The task is to find the share of Si replaced by Ge at which Si (diamond) has a bulk modulus of 92.5 GPa, within 1.0 GPa. The calculations are carried out with Tersoff in LAMMPS 22 Jul 2025. Calculations are possible at 0, 25, 50, 75 and 100 %, but not at any setting in between.

The first calculation is made at 100 % and gives 75.8 GPa. At the extreme setting the value is too low. With no setting further out to try, the search has to continue on the opposite side, and 50 % is the next candidate. Its result is 86.3 GPa.

A straight line through the last two runs reaches the target at about 20 %. The nearest available setting is 25 %, which gives 91.9 GPa. The target of 92.5 GPa is met within the tolerance, and the search ends here.